Using PET-OMat-S in UPET 0.3.1, I search for the pressure that gives InCo4Bi (P-6m2) a density of 11.316 g/cm³, with a tolerance of 0.080 g/cm³. The workflow only runs at a fixed set of settings, so I can choose among 0, 3, 6 and 12 GPa and no other values.

I start at 0 GPa, which gives 10.572 g/cm³.
At this point the result was too low. It is known that pressure raises the density, so the next run used 3 GPa and gave 10.839 g/cm³.
A linear estimate from the last two runs puts the target near 8.4 GPa, so I run at 6 GPa, the closest setting available. It gives 11.073 g/cm³.
A straight line through the last two runs reaches the target at about 9.1 GPa. The nearest available setting is 12 GPa, which gives 11.463 g/cm³.
This search found no setting within the tolerance. The target, 11.316 g/cm³, lies between the results of the neighbours 6 GPa and 12 GPa. I keep 12 GPa as the closest, with 11.463 g/cm³, and a linear estimate between the two gives about 9.7 GPa.